The question is which biaxial strain in the (001) plane gives Cd4Te2SeS (Pm) an in-plane stress of -0.782 GPa, within 0.200 GPa. It was answered by calculations with r2SCAN in VASP 6.6.1. Bear in mind that we can only look at -2.4, -1.2, +1.2 and +2.4 %, since those are the settings for which runs can be done here.

At -2.4 %, the starting point, the result is -1.590 GPa.

The value so far is too low. Since more stretching needs more tensile stress, the next setting to try is -1.2 %, which gives -0.798 GPa. The search is finished: the result lies within the tolerance, reached in two runs.